Calculations with PBEsol, carried out in VASP, were used to determine the strain along [0001] under uniaxial stress at which the density of Co3Ge2S2 (R-3m) equals 6.91 g/cm³ within 0.01 g/cm³. Calculations are available only at the following settings: -2.4, -1.2, 0, +1.2 and +2.4 %.

A first calculation at 0 % gives 6.95 g/cm³.

As stretching a crystal usually lowers its density, and the value obtained so far was too high, the search continued with +1.2 %. The result was 6.91 g/cm³.

This is within the tolerance, and the search ends here.